Here the question is which crystal among 10 crystals that contain indium reaches an effective hole mass of 0.175 mₑ, within 0.008 mₑ. We calculate the effective hole mass candidate by candidate with PBE+D3(BJ) in SIESTA. The table below lists the minimum direct gap of every candidate, taken from earlier calculations.

| candidate | structure | minimum direct gap (eV) |
|---|---|---|
| In4Se3S | Cm | 0.33 |
| Ga3InSe4 | P3m1 | 0.48 |
| Ga5InAs5P | Cm | 0.32 |
| In2SeS | R3m | 0.41 |
| GaInS2 | P-3m1 | 1.08 |
| GaIn2Se3 | Cm | 0.45 |
| Al4In3As4P3 | R3m | 0.96 |
| GaIn3Se4 | P3m1 | 0.36 |
| GaInS2 | P-6m2 | 1.09 |
| Al2In3As3P2 | R3m | 0.56 |

The choice of candidates is guided by earlier results for crystals that contain indium, in which a larger minimum direct gap mostly comes with a larger effective hole mass.

1. We begin the search with In4Se3S, obtaining an effective hole mass of 0.115 mₑ.
2. Too low. A crystal with a larger minimum direct gap should bring us closer, so we try Al2In3As3P2 with 0.56 eV, which gives 0.139 mₑ.
3. A straight line through the last two results puts the target at a minimum direct gap of about 0.90 eV. Nearest remaining: Al4In3As4P3 (0.96 eV), which gives 0.258 mₑ.

After three runs, the search ends without a match. Judging by the results so far and the rule that guided the search, the crystal we want should have a minimum direct gap between 0.56 eV and 0.96 eV, yet none of the untried candidates falls in that range. The closest result was that of Al2In3As3P2, at 0.139 mₑ.